### The hunt through crystals of three elements for a given density

Which of 13 crystals of three elements has a density of 5.061 g/cm³, within 0.400 g/cm³? To find out, the density is calculated with PET-OMat-S in UPET 0.3.1, one candidate at a time.

What is known in advance is the mean atomic mass of each candidate, given in the following table.

```
candidate  structure  mean atomic mass (u)
NaMnSb        P4/nmm                 66.56
HfTa4C5         R-3m                 96.23
TaCo6Mo       P4/mmm                 78.81
Ti3Cr2N5        C2/m                 31.76
Al3BN4          P3m1                 18.47
MgSiN2          P3m1                 20.10
Al2In3Sb5      I-4m2                100.72
Co2NiIr         Pmm2                 92.19
Cd3CoO4        Pm-3m                 57.52
TiAl2Ni       P4/mmm                 40.13
ZrMnSi2       Pmn2_1                 50.58
AlInAs2         P3m1                 72.91
NaLi2S3         Amm2                 22.18
```

A pattern from earlier results for crystals of three elements helps here: those whose mean atomic mass is higher mostly have a density that is higher.

We begin with Cd3CoO4. Its density comes out as 7.406 g/cm³. The result lies above the target. We move to a crystal with a lower mean atomic mass, TiAl2Ni (40.13 u), and get 4.752 g/cm³. This is the crystal the search was looking for, found after two runs.